The aim is to find which of 15 crystals of two elements has an elastic constant C11 of 51.75 GPa, within 10.00 GPa. The elastic constant C11 is calculated for one candidate at a time with PET-OMAD-S in UPET 0.3.1. Earlier calculations provide the mean nearest-neighbour distance for all candidates, as listed below.

```
candidate    structure  mean nearest-neighbour distance (Å)
TlHg         CsCl type                                 3.25
TaMo         CsCl type                                 2.77
Ag2O         CdI2 type                                 2.30
SnP          rock salt                                 2.76
TiO2          I4_1/amd                                 1.93
GaAs              Pa-3                                 2.43
LaHg2           P6/mmm                                 3.07
SnS2             Fd-3m                                 2.57
Ta3In5           Im-3m                                 2.95
Au5Sb              R32                                 2.89
NaSn            P4/mmm                                 3.20
TaPd2           I4/mmm                                 2.72
Te5Se3           Pm-3m                                 3.01
Nb2W3           I4/mmm                                 2.76
MgO        zinc blende                                 1.98
```

Among crystals of two elements, a larger mean nearest-neighbour distance has mostly gone together with a lower elastic constant C11 in earlier results, and the choice was made accordingly.

1. The search begins with Ag2O, which gives 148.48 GPa.
2. The value is above the target, and TaPd2, with a larger mean nearest-neighbour distance of 2.72 Å, is tried next. It gives 233.25 GPa.
3. The result for TaPd2 moved away from the target, against the rule of thumb. The mean nearest-neighbour distance therefore does not determine the result alone. Since the value is too high, the next candidate should have a larger mean nearest-neighbour distance. TlHg (3.25 Å) is chosen and gives 32.70 GPa.
4. From the last two results, a linear estimate gives roughly 3.20 Å for the mean nearest-neighbour distance. The candidate left that comes nearest is NaSn (3.20 Å). It gives 54.05 GPa.

The search ends here, as this crystal fits the target. In total, four runs were made.